We seek the strain along [001] under uniaxial stress at which Y4Sc3InN8 (P2/m) has a uniaxial stress of 5.16 GPa. A deviation of 0.60 GPa is accepted. The uniaxial stress is calculated with PET-MAD-S 1.6, using UPET 0.3.1. The choice of setting is limited. A run can be made at -2, -1, +1 and +2 % only.

A first calculation at −2 % yields −6.17 GPa.

The current value is too low. We recall that more stretching needs more tensile stress. This points to +1 % as the next setting, and the calculation gives 3.30 GPa.

A straight line through the last two runs reaches the target at about +1.6 %. The nearest available setting is +2 %. It gives 6.40 GPa.

No available setting meets the target. The results for +1 % and +2 % enclose 5.16 GPa, yet both fall outside the tolerance. Of these, +2 % comes nearest, with 6.40 GPa. Linear interpolation places the target at about +1.6 %.